We determine, with PBEsol calculations in Quantum ESPRESSO 7.5, the strain along [001] under uniaxial stress that brings the minimum direct gap of ScAlB2N4 (Pm) to 2.22 eV within 0.01 eV. The available settings are limited to -3, -2, -1 and 0 %.

At 0 %, the first run yields 2.40 eV. The value from the first run, at the end of the range, is too high. The search therefore continues on the one remaining side with −2 %, which yields 2.30 eV. From a linear estimate through the last two points, the target lies at about −3.6 %. The run at the nearest available setting, −3 %, gives 2.22 eV. The target value 2.22 eV is reached within the tolerance, which ends the search.